Using UPET 0.3.1 with PET-MAD-S 1.6, we search for the thickness of a film with (010) faces at which the mean nearest-neighbour distance of CaAg (Cmcm) equals 2.9899 Å to within 0.0020 Å. We are restricted here to a fixed set of settings, namely 5.7, 11.4, 17.1 and 22.8 Å.

We start with 5.7 Å and obtain 2.9629 Å.

Since the first run sat at an extreme setting and gave too low a value, only one direction is left to search. The next run used 17.1 Å. It gave 2.9994 Å.

Since the target falls between the values at 5.7 Å and 17.1 Å, the next run is at 11.4 Å, between these two settings. We obtain 2.9899 Å.

This is within the tolerance, so the search ends here.

The following table gathers every run discussed so far, listed in the order in which they were performed.

| thickness (Å) | mean nearest-neighbour distance (Å) |
|---|---|
| 5.7 | 2.9629 |
| 17.1 | 2.9994 |
| 11.4 | 2.9899 |